# Searching films with (110) faces for a given electron affinity

This section looks for one among 8 films with (110) faces with an electron affinity of 4.14 eV, within 0.07 eV. Candidates are calculated one at a time with PBE in Quantum ESPRESSO 7.5. For each candidate, the band gap is already known from earlier calculations. The following table gives these values.

```
candidate       crystal structure                    film  band gap (eV)
YSc2In2N5(110)               C2/m                   9.4 Å           0.67
LiI(110)                rock salt                   6.4 Å           3.20
CaSO4(110)                  F-43m                   9.1 Å           4.01
TlI(110)                rock salt                  15.1 Å           2.45
NbCrO4(110)                I4_1md                   7.0 Å           0.78
In3As2P(110)                    –  13 Å, P at the surface           0.48
Li3PSe2S2(110)               Fmm2                   5.8 Å           2.27
CuBr(110)             zinc blende                   4.0 Å           1.41
```

The choice is guided by earlier results. For films with (110) faces, those with a larger band gap mostly show a smaller electron affinity.

The first calculation is for CaSO4(110). Its electron affinity is 2.62 eV.

This falls short of the target. The next crystal, Li3PSe2S2(110), has a smaller band gap of 2.27 eV. Its result is 3.18 eV.

The value is too low. So the search moves to a smaller band gap. The next candidate is YSc2In2N5(110) (0.67 eV), which gives 3.30 eV.

Since this is too low, In3As2P(110) is chosen next. Its band gap, 0.48 eV, is smaller. It gives 4.49 eV.

The wanted band gap lies between 0.48 eV and 0.67 eV, judging by the results and the rule that guided the search. No untried candidate falls in this range. The search therefore ends here, after four runs. The closest value was 4.49 eV, for In3As2P(110).